The question is at which biaxial strain in the (10-10) plane the volume per atom of TaNbMoP3 (R3) reaches 15.486 Å³, within 0.020 Å³. I answer it with SevenNet-0 calculations in SevenNet. The set of settings I can compute is fixed to -1.6, -0.8, 0, +0.8 and +1.6 %, and no other setting can be checked.

Run 1 is at -1.6 %. It gives 15.361 Å³. The last run left the value too low. Given that stretching a crystal usually gives it more volume, the next setting should be -0.8 %. With it I get 15.444 Å³. Moving in the same direction, I run next at 0 % and obtain 15.532 Å³. The search ends without a match. Neighbouring settings -0.8 % and 0 % bracket the target of 15.486 Å³, yet both results stay outside the tolerance. I record -0.8 % as the closest, with 15.444 Å³, and note that linear interpolation puts the target at about -0.42 %.

The following table records each of the runs above, in the order in which they were made.

```
strain (%),volume per atom (Å³)
-1.6,15.361
-0.8,15.444
0,15.532
```